Using SIESTA 5.4.2 with PBEsol, candidates from 10 crystals that contain magnesium are calculated one by one until one has a Debye temperature of 311.18 K within 10.00 K. Listed below is the mean nearest-neighbour distance for each candidate, taken from earlier calculations.

| candidate | structure | mean nearest-neighbour distance (Å) |
|---|---|---|
| Mg3CdO4 | Pm-3m | 2.2055 |
| Lu2MgAl | Heusler | 3.0750 |
| CaMg2As2 | P-3m1 | 2.7359 |
| LiMgBi | half-Heusler | 2.9373 |
| Cs2MgZnF6 | Fm-3m | 2.2663 |
| Y4MgZnS8 | F-43m | 2.5087 |
| MgZnGa4O8 | F-43m | 1.9870 |
| Mg2Cd3TeS4 | I-4m2 | 2.5269 |
| Mg3Cd5Si4 | P-43m | 2.7435 |
| Mg3ZnSe4 | C2/m | 2.6989 |

Guiding the choice is a trend from earlier results for crystals that contain magnesium: those with a larger mean nearest-neighbour distance mostly have a lower Debye temperature. A first calculation, for Mg2Cd3TeS4, returns 210.48 K. With the value too low, Cs2MgZnF6 is tried next for its smaller mean nearest-neighbour distance of 2.2663 Å. Result: 384.47 K. Since the result exceeds the target, Y4MgZnS8 follows, with a larger mean nearest-neighbour distance of 2.5087 Å, and yields 303.23 K. The search ends here, after three runs: this crystal meets the target, 311.18 K.